**Which of the crystals of space group C2/m that contain oxygen has the minimum direct gap I want?**

I look for a minimum direct gap of 2.76 eV, within 0.09 eV, among 9 crystals of space group C2/m that contain oxygen. The calculations are done with PBEsol in VASP, one crystal at a time. Earlier calculations give me the formation energy for each candidate, as follows.

| candidate | formation energy (eV/atom) |
|---|---|
| La4SiO8 | −3.1631 |
| Ca3V2O8 | −2.9164 |
| HfMoO5 | −2.6648 |
| Na2Cu2TeO6 | −1.1804 |
| VInO4 | −2.1002 |
| Zn2GeSnO6 | −1.6220 |
| LaTaGe2O6 | −2.2788 |
| NbAlO4 | −2.9539 |
| LaInAu2O4 | −1.5747 |

Within crystals of space group C2/m that contain oxygen, earlier results point to a trend: the formation energy and the minimum direct gap mostly move in opposite directions. I choose the next candidate with this in mind.

1. Starting with LaInAu2O4, I get 1.41 eV.
2. The result is too low. The next candidate should have a lower formation energy, so I take HfMoO5, with −2.6648 eV/atom, and obtain 1.86 eV.
3. That is too low, so I turn to a crystal with a lower formation energy: La4SiO8, at −3.1631 eV/atom. It gives 2.71 eV.

That meets the target 2.76 eV within the tolerance, so the search ends with this crystal.